Screening crystals that contain aluminium by maximum zone-centre phonon frequency without LO shift

The task was to find, among 12 crystals that contain aluminium, one whose maximum zone-centre phonon frequency without LO shift was 311.2 cm⁻¹ within 20.0 cm⁻¹. Candidates were calculated one at a time with PBEsol in VASP. The volume per atom of each candidate was known from earlier calculations:

| candidate | structure | volume per atom (Å³) |
|---|---|---|
| YAl2InN4 | P3m1 | 13.4 |
| MgAlHC | P4/mmm | 9.9 |
| ZrAl2 | P6/mmm | 17.7 |
| AlGaS3 | R-3 | 17.5 |
| TaAl3Rh2 | P4mm | 14.4 |
| LuAl3 | Cu3Au type | 18.1 |
| Sc5AlN6 | P31m | 12.7 |
| Cs3AlF6 | Fm-3m | 19.6 |
| Sr2TaAlO6 | Fm-3m | 11.8 |
| AlGaIn2Sb4 | Amm2 | 31.7 |
| Rb2AlInSe4 | I-42m | 28.6 |
| BaMgAl3 | I-4m2 | 24.4 |

For crystals that contain aluminium, a larger volume per atom had mostly come with a lower maximum zone-centre phonon frequency without LO shift in earlier results, so the search followed that trend. First, ZrAl2 was calculated and gave 409.4 cm⁻¹. Too high: the next choice was Cs3AlF6, whose volume per atom was larger at 19.6 Å³. The result was 555.9 cm⁻¹. Against the rule, the result for Cs3AlF6 was further from the target. Factors other than the volume per atom played a part, and the search went on. To bring the value down, we picked Rb2AlInSe4, with a larger volume per atom of 28.6 Å³, and obtained 346.2 cm⁻¹. A straight line through the last two results put the target at a volume per atom of about 30.1 Å³. Of those left, AlGaIn2Sb4 came nearest, at 31.7 Å³, and gave 298.1 cm⁻¹. This crystal was the one sought, which ended the search.